This section locates the biaxial strain in the (0001) plane at which the calculated basal-plane product of resistivity and mean free path of Ti (hcp) equals 13.5 ×10⁻¹⁶ Ω m², within 0.1 ×10⁻¹⁶ Ω m². All runs use PW91 in VASP. Runs can be carried out only at -1.5, 0, +1.5 and +3 %, with no intermediate settings.

The search begins at 0 %, with a result of 12.7 ×10⁻¹⁶ Ω m². The value is too low. To learn which way to move, a second run at −1.5 % is made, giving 13.4 ×10⁻¹⁶ Ω m². This value falls inside the tolerance, which concludes the search.